At which biaxial strain in the (001) plane does the density of TiTa3Nb2C3 (Cm) come to 10.93 g/cm³, within 0.02 g/cm³? We determine this with PET-OMat-S in UPET 0.3.1. The available settings are -1, 0, +1 and +2 %, and no others.

At 0 %, the first run yields 10.76 g/cm³.
The current result is too low. It is known that stretching a crystal usually lowers its density. The search accordingly steps to -1 %, where the value becomes 10.92 g/cm³.
This is close enough to the target of 10.93 g/cm³, which ends the search after two runs.